At what pressure does the density of BaSrZrHfO6 (Pmmm) reach 7.400 g/cm³, within 0.020 g/cm³? We answer this with LDA calculations in the unnamed code. The calculations can be done at 0, 2.5, 5, 7.5 and 10 GPa. No other settings are available.

First run: at 2.5 GPa, we get 7.168 g/cm³. The last value was too low. Since pressure raises the density, the right move is toward 7.5 GPa. The result there is 7.350 g/cm³. A straight line through the last two runs reaches the target at about 8.9 GPa. The nearest available setting is 10 GPa. It gives 7.435 g/cm³. The target of 7.400 g/cm³ is bracketed by 7.5 GPa and 10 GPa, which are neighbouring settings. Both results still fall outside the tolerance. We report 10 GPa as the closest, with 7.435 g/cm³. If we draw a straight line between the two results, the target sits at about 9.0 GPa.